### Finding a crystal with a given mean nearest-neighbour distance among crystals of three elements

Among 13 crystals of three elements, I searched for one whose mean nearest-neighbour distance is 2.447 Å to within 0.050 Å. Each candidate was calculated separately with r2SCAN+rVV10 in VASP.

I list the candidates with their mean atomic mass, which was available before the search.

| candidate | structure | mean atomic mass (u) |
|---|---|---|
| Ge2SeS | Amm2 | 64.07 |
| YAl3N4 | Pmmm | 28.23 |
| ScHfAl | P4/nmm | 83.48 |
| Mo3SnSe8 | P-6m2 | 86.53 |
| Sn2SeS3 | P3m1 | 68.76 |
| GaB2N3 | C2/m | 22.23 |
| Y2Ti2O7 | Fd-3m | 35.05 |
| In2Pb2Se5 | P-3m1 | 115.43 |
| KNbO3 | cubic perovskite | 36.00 |
| WTeS | R3m | 114.50 |
| GaBN2 | Aem2 | 27.14 |
| LiZnN | half-Heusler | 28.78 |
| InH2N | P3m1 | 32.71 |

Earlier results for crystals of three elements link the two properties: a higher mean atomic mass mostly means a larger mean nearest-neighbour distance. I pick the candidate accordingly.

I started with In2Pb2Se5 and obtained 2.862 Å.

To bring the value down, I picked ScHfAl, with a lower mean atomic mass (83.48 u), and got 2.934 Å.

The result for ScHfAl moved away from the target, against the rule of thumb, so mean atomic mass alone does not settle the matter. I continued the search. Since the value exceeds the target, I took KNbO3, whose mean atomic mass is lower at 36.00 u. The result was 2.159 Å.

From a straight line through the last two results, the target lies at a mean atomic mass of about 53.64 u. The run for Ge2SeS, the nearest remaining candidate at 64.07 u, gave 2.421 Å.

This is the crystal the search was meant to find, and no further candidates need checking.